We want the strain normal to the plane of Al2Ga3Bi2Sb3 (R3m) to come to 0.49 %, within 0.09 %, and ask which biaxial strain in the (0001) plane achieves this. The answer comes from PET-OMat-S calculations in UPET. Only the settings -2, -1, +1 and +2 % are open to calculation, and no values in between can be tried.

We begin at +2 % and obtain -0.91 %. So far the value is too low. Physics gives a clear hint here: a crystal that is stretched in a plane usually gets thinner across it. Following that hint, we move to -1 % and obtain 0.43 %. This meets the tolerance, and no further runs are needed.